Question: which of 9 crystals that contain antimony has a volume per atom of 11.415 Å³, within 0.400 Å³? The volume per atom is calculated with rev-vdW-DF2 in VASP, one candidate at a time. Candidates and their known mean atomic mass:

| candidate | structure | mean atomic mass (u) |
|---|---|---|
| VGe2Sb | P3m1 | 79 |
| BiSbTeSe2 | P2/m | 123 |
| AlSb | R-3m | 74 |
| Ge2SbAsTe5 | P3m1 | 109 |
| GeSnSb8S14 | P2/m | 67 |
| AlGaSbP | Pmm2 | 62 |
| Mg2SiSnSb4 | I-4 | 85 |
| GaInSb2 | P3m1 | 107 |
| B6SbN5 | R32 | 21 |

Trend for crystals that contain antimony from earlier results: higher mean atomic mass, mostly larger volume per atom. The search follows this trend.

AlGaSbP is taken first. Result: 24.831 Å³. The result is too high. B6SbN5, with a lower mean atomic mass of 21 u, follows and gives 11.498 Å³. With a deviation from 11.415 Å³ inside the tolerance, this crystal is the one sought.